## Screening crystals of space group P6_3/mmc for a target density

Using GPAW with PBE, 12 crystals of space group P6_3/mmc are screened one at a time for a density of 4.3 g/cm³, within 0.3 g/cm³.

Each candidate's mean atomic mass is available beforehand, as listed here.

```json
[
  {"candidate": "Ag2CO3", "mean atomic mass (u)": 45.96},
  {"candidate": "LiZn3", "mean atomic mass (u)": 50.77},
  {"candidate": "Na2AgSn", "mean atomic mass (u)": 68.14},
  {"candidate": "InAg2", "mean atomic mass (u)": 110.19},
  {"candidate": "Zr2SN2", "mean atomic mass (u)": 48.50},
  {"candidate": "BaS", "mean atomic mass (u)": 84.70},
  {"candidate": "HfAl2", "mean atomic mass (u)": 77.48},
  {"candidate": "InCu2", "mean atomic mass (u)": 80.64},
  {"candidate": "ReB2", "mean atomic mass (u)": 69.28},
  {"candidate": "MgCu2Sn", "mean atomic mass (u)": 67.53},
  {"candidate": "NaNbS2", "mean atomic mass (u)": 45.00},
  {"candidate": "InAu2", "mean atomic mass (u)": 169.59}
]
```

Within crystals of space group P6_3/mmc, the mean atomic mass and the density have tended to rise together: those with a higher mean atomic mass mostly have a higher density. This informs the choice.

Run 1: InAu2, with 14.3 g/cm³.

With the result too high, the search moves to Na2AgSn, whose mean atomic mass is 68.14 u, a lower value. It yields 4.2 g/cm³.

Target of 4.3 g/cm³ met. This crystal is the one the search was after.